# Dependence of the mean nearest-neighbour distance of SiGe (P-6m2) on the biaxial strain in the (0001) plane

For SiGe (P-6m2), the biaxial strain in the (0001) plane is varied until the calculated mean nearest-neighbour distance equals 2.3908 Å within 0.0010 Å. All runs use Tersoff in LAMMPS. Calculations are available only at the settings -1.6, -0.8, 0, +0.8 and +1.6 %.

At 0 %, the first calculation yields 2.3758 Å. The value so far is too low. Since stretching a crystal usually moves its atoms apart, the next run used +0.8 %, which gave 2.3833 Å. A linear estimate from the last two results places the target near +1.60 %. The closest setting that can be used is +1.6 %, and it yields 2.3910 Å. This meets the target of 2.3908 Å within the tolerance, and the search concludes after three runs.